Which pressure gives Cu2IN (I-4m2) a volume per atom of 18.4 Å³, within 0.1 Å³? Runs with LDA in GPAW are used to find it. Runs are available only at 0, 2, 4, 6 and 8 GPa.

The search starts at 0 GPa. The result is 18.8 Å³. The last result was too high. The next setting was chosen on the side indicated by a known effect. That effect is that pressure lowers the volume per atom. With 4 GPa, the value is 18.0 Å³.

A straight line through the last two runs reaches the target at about 2.0 GPa. The nearest available setting is 2 GPa. It gives 18.4 Å³. The search finished after three runs. The last result is within the tolerance.